### Band gap of CdZnS2 (P3m1) as a function of strain along [0001] under uniaxial stress

Using GPAW with GLLB-SC, runs for CdZnS2 (P3m1) at different values of strain along [0001] under uniaxial stress are made until the band gap comes within 0.008 eV of 2.843 eV. Structures were relaxed beforehand with PBEsol. Runs can be done at -3.6, -2.4, -1.2 and 0 % only.

A first run is made at 0 % and gives 2.724 eV. Undershoot on run one, taken at the limit of the settings. Moving inward to -2.4 %, the value is 2.842 eV. Close enough to 2.843 eV. Done after two runs.